Among 11 crystals that contain chlorine, which one has a volume per atom of 26.0 Å³? The tolerance is 0.4 Å³. Candidates are calculated one after another with r2SCAN in VASP 6.6.1. The following table gives the mean atomic mass of all candidates. These values were available before the search.

| candidate | mean atomic mass (u) |
|---|---|
| CsMgCl3 (R-3m) | 52.71 |
| RbAgCl2 (P-3m1) | 66.06 |
| Pb2SbCl (P3m1) | 142.90 |
| PbCl2 (P4_2/mnm) | 92.70 |
| AlTlCl4 (I4/mcm) | 62.19 |
| CsZnCl3 (cubic perovskite) | 60.93 |
| K2LaAgCl6 (Fm-3m) | 53.77 |
| InCl3 (R-3c) | 55.29 |
| Cs2CdPbBr3Cl3 (Pmmm) | 93.15 |
| Cd2AsCl (P-6m2) | 83.80 |
| NaAgCl2 (P-3m1) | 50.44 |

Earlier results for crystals that contain chlorine show that those with a higher mean atomic mass mostly have a larger volume per atom. This trend guides the choice of candidates.

The first candidate is CsZnCl3. Its volume per atom comes out as 25.2 Å³. The target is higher than this result. A candidate with a higher mean atomic mass is therefore chosen. RbAgCl2, at 66.06 u, gives 27.4 Å³. Too high, so we move to a lower mean atomic mass. The candidate is AlTlCl4, at 62.19 u. The calculation yields 25.9 Å³. This crystal fulfils the target of 26.0 Å³. The search is complete.